The aim is to find which of 13 crystals that contain indium has a formation energy of -0.20 eV/atom, to within 0.05 eV/atom. The formation energy is calculated with SevenNet-0 in SevenNet, one candidate at a time. Values of the volume per atom for all candidates, obtained in earlier calculations, are collected in the table below.

| candidate | volume per atom (Å³) |
|---|---|
| In8Cu2AgAu (P422) | 21.913 |
| In7As6P (R3m) | 29.114 |
| GaIn2As2N (Imm2) | 22.450 |
| In2Se2S (Cm) | 30.373 |
| Sc9InSn2B3 (P-3m1) | 20.429 |
| SrZrIn3Sn3 (P4mm) | 26.471 |
| AlGaInSb3 (Imm2) | 32.256 |
| InBiO3 (R32) | 15.101 |
| AlIn4AsP4 (Cm) | 25.685 |
| InGeSbTe4 (I-4m2) | 32.011 |
| In3Pt2 (P-3m1) | 20.902 |
| In2CdSnO6 (P-6m2) | 14.239 |
| Li6GaIn5 (P3m1) | 19.819 |

Earlier results for crystals that contain indium show that those with a larger volume per atom mostly have a higher formation energy. This trend, which holds for crystals that contain indium, guides the choice of candidates.

First, In2CdSnO6 is calculated, giving a formation energy of -1.34 eV/atom. The result is below the target, which points to a crystal with a larger volume per atom. In7As6P, whose volume per atom is 29.114 Å³, gives -0.22 eV/atom. This is the crystal sought, as its value is close enough to -0.20 eV/atom.